In this example we want to find the biaxial strain in the (110) plane at which the mean nearest-neighbour distance of GaInCdSe4 (I-4) comes to 2.490 Å, within 0.001 Å. We answer this with calculations using PET-OMat-S in UPET. Only -4.5, -3, -1.5 and 0 % are available as settings for the runs, and any answer must be chosen from among them.

At 0 %, the starting point of the search, the result is 2.519 Å. Since the result so far is too high and since stretching a crystal usually moves its atoms apart, the sensible next step is -1.5 %. Running it gives 2.509 Å. A linear estimate from the last two runs points to roughly -4.3 %. The nearest setting we can use is -4.5 %, which gives 2.490 Å. That result is close enough to the target, 2.490 Å, and the search ends after three runs.